# Li2TaNbO6 (R3): reaching a set minimum direct gap by adjusting strain along [0001] under uniaxial stress

The question for Li2TaNbO6 (R3) is at which strain along [0001] under uniaxial stress its minimum direct gap reaches 3.330 eV, within 0.005 eV. I am answering it with LDA calculations in SIESTA 5.4.2. For this question I am limited to the settings 0, +1.2, +2.4 and +3.6 %, and I cannot place runs between them.

I started at 0 %, which gives 3.436 eV. Since the first value, taken at one end of the available settings, was too high, the remaining candidates all lie on a single side. Next comes +2.4 %, and it gives 3.360 eV. Drawing a straight line through the last two results, I estimate the target at roughly +3.3 %. I ran the closest available setting, +3.6 %, and got 3.327 eV. This result lies within the tolerance, and I ended the search at this point.

The table below lists all the runs I have described so far, in the order I made them.

<table>
<tr><th>strain (%)</th><th>minimum direct gap (eV)</th></tr>
<tr><td>0</td><td>3.436</td></tr>
<tr><td>2.4</td><td>3.360</td></tr>
<tr><td>3.6</td><td>3.327</td></tr>
</table>